## Finding the biaxial strain in the (110) plane that gives SiO2 (Fd-3m) a chosen density

Task: find the biaxial strain in the (110) plane at which SiO2 (Fd-3m) has a density of 1.94 g/cm³, give or take 0.01 g/cm³. Each run uses PBE in VASP. The available settings are -2, -1, 0, +1 and +2 %. No others can be run.

At 0 %, the starting point, the value is 1.92 g/cm³. So far the value is too low. Since stretching a crystal usually lowers its density, the search moves to −1 %. The result is 1.94 g/cm³. The target is met, so the search finishes.